# WMoSe4 (P-6m2): reaching a target band gap by varying the biaxial strain in the (0001) plane

The question here is at which biaxial strain in the (0001) plane the band gap of WMoSe4 (P-6m2) comes to 0.793 eV, to within 0.006 eV. Calculations with PBE+D3(BJ) in VASP 6.6.1 are used to find it. We are restricted here to a fixed set of settings, namely -1.2, 0, +1.2 and +2.4 %.

A first run at 0 % gives a value of 0.779 eV. Since the result is too low and one run does not show which way to move, a second run follows at +1.2 %. It yields 0.762 eV. A straight line through the last two runs reaches the target at about −1.0 %. The nearest setting available is −1.2 %, which gives 0.808 eV. The search ends without a matching setting. The settings −1.2 % and 0 % are neighbours, and the target of 0.793 eV lies between their results, but neither result falls within the tolerance. The closer of the two is 0 %, with 0.779 eV. A straight line between the two results would reach the target at about −0.6 %.